Goal: a surface energy of 1.952 J/m², within 0.080 J/m², among 13 films that contain molybdenum. The surface energy comes from r2SCAN calculations in the unnamed plane-wave code, one candidate at a time. For each candidate, the table below lists the mean nearest-neighbour distance from earlier calculations.

```json
[
  {"candidate": "WMoC(001)", "crystal structure": "P2_12_12", "film": "6.0 Å", "mean nearest-neighbour distance (Å)": 2.075},
  {"candidate": "SrMoO4(001)", "crystal structure": "I4_1/a", "film": "12.2 Å", "mean nearest-neighbour distance (Å)": 1.902},
  {"candidate": "Ni4Mo(101)", "crystal structure": "I4/m", "film": "6.0 Å", "mean nearest-neighbour distance (Å)": 2.407},
  {"candidate": "TaMoN(110)", "crystal structure": "P4/nmm", "film": "8.7 Å", "mean nearest-neighbour distance (Å)": 2.148},
  {"candidate": "MoSiC2(11-20)", "crystal structure": "P6_3mc", "film": "7.7 Å", "mean nearest-neighbour distance (Å)": 1.884},
  {"candidate": "RuMo(11-20)", "crystal structure": "WC type", "film": "6.9 Å", "mean nearest-neighbour distance (Å)": 2.585},
  {"candidate": "TiMoC2(11-20)", "crystal structure": "P-6m2", "film": "7.1 Å", "mean nearest-neighbour distance (Å)": 2.017},
  {"candidate": "Ti3Al2Mo(10-10)", "crystal structure": "P-3m1", "film": "15.4 Å", "mean nearest-neighbour distance (Å)": 2.676},
  {"candidate": "W3MoSi8(010)", "crystal structure": "Cmmm", "film": "11.8 Å", "mean nearest-neighbour distance (Å)": 2.543},
  {"candidate": "CoMo2S4(001)", "crystal structure": "C2/m", "film": "10.8 Å", "mean nearest-neighbour distance (Å)": 2.265},
  {"candidate": "NaMoO2(11-20)", "crystal structure": "R-3m", "film": "7.1 Å", "mean nearest-neighbour distance (Å)": 2.104},
  {"candidate": "Ta2Mo2CN(100)", "crystal structure": "I-4m2", "film": "4.3 Å", "mean nearest-neighbour distance (Å)": 2.110},
  {"candidate": "W4Mo3(110)", "crystal structure": "I4/mmm", "film": "8.9 Å", "mean nearest-neighbour distance (Å)": 2.667}
]
```

The choice is guided by earlier results for films that contain molybdenum. In these, crystals with a larger mean nearest-neighbour distance mostly also have a higher surface energy. Starting with Ni4Mo(101), the surface energy is 3.051 J/m². The result is above the target. I turn to a crystal with a smaller mean nearest-neighbour distance, TiMoC2(11-20) (2.017 Å), which gives 2.303 J/m². That is too high, so the next candidate should have a smaller mean nearest-neighbour distance: MoSiC2(11-20), with 1.884 Å. It gives 1.959 J/m². The search is complete after three runs, since this crystal is the one that was looked for.